The aim here is to find which of 10 crystals that contain tantalum has a formation energy of -1.15 eV/atom within 0.04 eV/atom, calculating the formation energy with PBE in GPAW for one candidate at a time. Previous calculations supply the mean nearest-neighbour distance for all candidates, listed in the table that follows.

```json
[
  {"candidate": "Ti2TaCo8W", "structure": "P3m1", "mean nearest-neighbour distance (Å)": 2.4665},
  {"candidate": "TaNi2Ru", "structure": "P4/mmm", "mean nearest-neighbour distance (Å)": 2.6281},
  {"candidate": "TaMoN2", "structure": "Pmm2", "mean nearest-neighbour distance (Å)": 2.2030},
  {"candidate": "TaWSiC", "structure": "R3m", "mean nearest-neighbour distance (Å)": 2.2804},
  {"candidate": "TaAlAgRu", "structure": "F-43m", "mean nearest-neighbour distance (Å)": 2.7501},
  {"candidate": "TaNb4N5", "structure": "Amm2", "mean nearest-neighbour distance (Å)": 2.2262},
  {"candidate": "Zr3Ta3Ga4", "structure": "Amm2", "mean nearest-neighbour distance (Å)": 2.6526},
  {"candidate": "Ta2NbWSe8", "structure": "P2/m", "mean nearest-neighbour distance (Å)": 2.5512},
  {"candidate": "ZrTaSi2", "structure": "Pmc2_1", "mean nearest-neighbour distance (Å)": 2.5521},
  {"candidate": "Ca2Ta2O7", "structure": "Fd-3m", "mean nearest-neighbour distance (Å)": 2.0700}
]
```

Among crystals that contain tantalum, a larger mean nearest-neighbour distance has mostly gone along with a higher formation energy in earlier results, which served as a guide in this search.

Ti2TaCo8W is taken first, and its formation energy comes to -0.20 eV/atom.

To bring the value down, the search moves to a smaller mean nearest-neighbour distance and takes TaNb4N5 (2.2262 Å), which gives -1.16 eV/atom.

This crystal meets the target within the tolerance and ends the search.